**Work function among films that contain gallium**

Our aim was to find a candidate among 13 films that contain gallium with a work function within 0.030 eV of 4.534 eV. The calculations were done one crystal at a time in VASP 6.6.1 with PBE. The table below lists the mean nearest-neighbour distance of each candidate, taken from earlier calculations.

| candidate | crystal structure | film | mean nearest-neighbour distance (Å) |
|---|---|---|---|
| GaCu3(0001) | P6_3/mmc | 6.4 Å | 2.616 |
| Ga3Ni2(0001) | P-3m1 | 9.8 Å | 2.446 |
| Li5Ga6Ru5Ge4(110) | – | 11 Å, Ge at the surface | 2.586 |
| GaCu6Sn(0001) | – | 9 Å, Ga at the surface | 2.623 |
| ZrGa3(100) | I4/mmm | 3.9 Å | 2.693 |
| LaGa2(10-11) | P6/mmm | 5.7 Å | 2.793 |
| Ga2In3P5(110) | – | 10 Å, Ga at the surface | 2.602 |
| GaInN2(11-20) | R-3m | 9.5 Å | 2.043 |
| Ti2AlGa(110) | P4/mmm | 4.0 Å | 2.757 |
| TiGaSb(100) | Fdd2 | 6.7 Å | 2.702 |
| GaInPt(110) | half-Heusler | 8.8 Å | 2.622 |
| LuGa3(111) | – | 10 Å, Ga at the surface | 2.910 |
| SrZrGaSb(010) | Amm2 | 4.2 Å | 2.874 |

Our choice was guided by earlier results for films that contain gallium, where those with a larger mean nearest-neighbour distance mostly have a smaller work function.

First we calculated TiGaSb(100): 4.127 eV. The value is below the target, so we picked Li5Ga6Ru5Ge4(110), which has a smaller mean nearest-neighbour distance (2.586 Å). Its result is 4.245 eV. This is lower than we want, so we went to Ga3Ni2(0001), whose mean nearest-neighbour distance of 2.446 Å is smaller. We get 4.279 eV. This is too low, so next we tried a crystal with a smaller mean nearest-neighbour distance: GaInN2(11-20), whose mean nearest-neighbour distance is 2.043 Å. It gives 4.707 eV. So the search stops here. To reach the target of 4.534 eV, the mean nearest-neighbour distance would need to lie between 2.043 Å and 2.446 Å, judging from our results and the rule behind the search. None of the untried candidates has a mean nearest-neighbour distance in that window. The nearest result came from GaInN2(11-20), at 4.707 eV.